Which biaxial strain in the (0001) plane gives SiO2 (P3_221) the volume per atom we want?

At which biaxial strain in the (0001) plane does the volume per atom of SiO2 (P3_221) reach 12.139 Å³, within 0.030 Å³? I answer this with LDA calculations in Quantum ESPRESSO 7.5. You can choose among -1.6, -0.8, 0, +0.8 and +1.6 %, since these are the settings at which runs can be done.

At -0.8 %, the first result is 11.946 Å³.
The current result is too low. I use the fact that stretching a crystal usually gives it more volume to choose the side, and run 0 %. The result is 12.120 Å³.
This is within the tolerance of the target, so I stop here after two runs.